## Adjusting the biaxial strain in the (0001) plane to reach a target density in TaWSe2S2 (P3m1)

Using r2SCAN+D3(BJ) in VASP, I searched for the biaxial strain in the (0001) plane at which the density of TaWSe2S2 (P3m1) equals 8.30 g/cm³, within a tolerance of 0.02 g/cm³. Runs are possible only at the following settings: -1.2, 0, +1.2 and +2.4 %.

The calculation at 0 %, the first of the series, gave 8.14 g/cm³. It is known that stretching a crystal usually lowers its density. As the value was too low, the next run used -1.2 %, and the result was 8.31 g/cm³.

As this is within the tolerance, no further runs were needed. The search took two runs in total. If one interpolates between the runs, a value of exactly 8.30 g/cm³ corresponds to about -1.13 %.